Here is our question. At which biaxial strain in the (010) plane does the mean nearest-neighbour distance of Sn3Sb2Te6 (C2/m) reach 3.048 Å, within 0.001 Å? We answer it with PBEsol calculations in Quantum ESPRESSO. Keep in mind that only a few settings are available. They are 0, +0.5, +1 and +1.5 %.

We begin at +1.5 %. The first run gives 3.055 Å.

The current value is too high. Here the physics helps, since stretching a crystal usually moves its atoms apart. The next setting is therefore +1 %. It gives 3.052 Å.

Let us use a straight line through the last two results. It suggests about +0.33 %. The closest setting we can run is +0.5 %. The result there is 3.048 Å.

This result is within the tolerance. No more runs are needed.

Here are all the runs from this text, one per row, in the order they were made.

\begin{tabular}{lr}
\hline
strain (\%) & mean nearest-neighbour distance (Å) \\
\hline
1.5 & 3.055 \\
1 & 3.052 \\
0.5 & 3.048 \\
\hline
\end{tabular}